Screening single layers that contain bromine by ionisation energy

Among 13 single layers that contain bromine, one with an ionisation energy of 5.630 eV within 0.070 eV is the goal. We compute the ionisation energy candidate by candidate with PBE in VASP. A prior relaxation with PBEsol supplies the crystal structures for these calculations.

For each candidate, earlier calculations already provide the band gap. The following table summarises these values.

\begin{tabular}{lr}
\hline
candidate & band gap (eV) \\
\hline
SbBrO & 1.737 \\
CrBrO & 0.585 \\
SnBr2 & 2.177 \\
Na2ReI3Br3 & 0.996 \\
CdGeBr6 & 1.606 \\
NbSeSBr2 & 1.461 \\
Na2ReBr6 & 1.155 \\
Na2ReI4Br2 & 0.956 \\
CdGeBr4Cl2 & 1.880 \\
MnBr2 & 1.404 \\
Na2ReIBr5 & 1.095 \\
AlBr3 & 4.105 \\
CdGeBr2Cl4 & 2.269 \\
\hline
\end{tabular}

The search draws on a trend among single layers that contain bromine: in earlier results, those with a larger band gap mostly show a higher ionisation energy.

The first candidate is Na2ReI3Br3, and its ionisation energy is 6.058 eV. To bring the result down, the next candidate is CrBrO, whose band gap of 0.585 eV is smaller. It gives 5.205 eV. A straight line through the last two results puts the target at a band gap of about 0.790 eV. Of the candidates left, Na2ReI4Br2 comes nearest with 0.956 eV, and it gives 6.032 eV. The search finds no crystal that meets the target. Its rule and the data collected so far limit the band gap of the wanted crystal to the range from 0.585 eV to 0.956 eV, but the list of untried candidates contains none in that range. Na2ReI4Br2 gives the nearest value, 6.032 eV.